## Screening crystals of space group I-4m2 by band gap

We search 15 crystals of space group I-4m2 for one with a band gap of 1.63 eV, within 0.07 eV, and calculate the band gap with PBEsol in VASP for one candidate at a time. Below, we list the mean atomic mass of each candidate, available before the search.

```
candidate	mean atomic mass (u)
MgCd4Se5	87
Mg2ZnS3	35
Cd2HgS3	87
SiGeSn2O8	39
HfNbO4	56
Ta4CN2	109
NiCu2Ag	73
Ta3WSi4C8	58
NaLiBi2Te4	120
GeBiAsTe4	124
Al3Sb2As	67
MnNi2Pd	70
YScIn2N4	52
MgGaAu	97
Cd3SeS2	80
```

For crystals of space group I-4m2, earlier results show that the band gap mostly falls as the mean atomic mass rises, with a higher mean atomic mass giving a smaller band gap. This steers the search.

For YScIn2N4, the first candidate, we get 1.18 eV. Too low. We therefore turn to Mg2ZnS3, whose mean atomic mass is lower at 35 u, and obtain 2.77 eV. The linear estimate through the last two points is a mean atomic mass of 47 u. The nearest candidate still open is SiGeSn2O8, with 39 u. The result is 1.64 eV. This crystal is the one the search looks for, so it ends here.